Among 14 crystals that contain copper, I want the one whose Debye temperature comes to 209 K within 8 K. The Debye temperature is calculated with PBEsol in the unnamed code, candidate by candidate.

Known mean atomic mass of each candidate:

```
candidate	mean atomic mass (u)
CuS (zinc blende)	47.80
Al2Cu2SO3 (Pm)	32.64
Cs2CuAgO2 (C2/m)	78.21
InCuAu2 (I4/mmm)	143.08
Mg2AlCuSe4 (I-42m)	56.88
Ga2CuAgTe2S2 (C2)	78.77
Y3CuN (Pm-3m)	68.85
Ta2CuRu (Cmmm)	131.63
Cu7Rh (Fm-3m)	68.47
CuAg5Sn6 (R-3)	109.60
Al2CuAg (Pmm2)	56.34
NaCu2 (cubic Laves)	50.03
Nb2CuRu (P4/mmm)	87.61
Cu2SiTe3 (Imm2)	89.66
```

Earlier results for crystals that contain copper show that those with a higher mean atomic mass mostly have a lower Debye temperature. I use this to choose the next candidate. First candidate: Al2CuAg. Its Debye temperature comes out as 345 K. Since the value is too high, I pick CuAg5Sn6, whose mean atomic mass is higher at 109.60 u. Result: 207 K. It matches 209 K within the tolerance, so this is the crystal I wanted.